For SiO2 (Fd-3m) we are looking for the strain along [001] under uniaxial stress that gives a volume per atom of 17.37 Å³, with a tolerance of 0.01 Å³. The calculations use PBE in Quantum ESPRESSO. The list of possible settings is short: -2.4, -1.2, 0, +1.2 and +2.4 %. Nothing outside that list can be run.

We begin at -1.2 %, which gives 17.29 Å³. Here the physics tells us where to go: stretching a crystal usually gives it more volume. Our value is too low, so we step to 0 % and get 17.33 Å³. From the last two runs, a linear estimate says about +1.2 %. We go to +1.2 %, as close as we can get, and the result is 17.37 Å³. That is within the tolerance, and the search stops after three runs.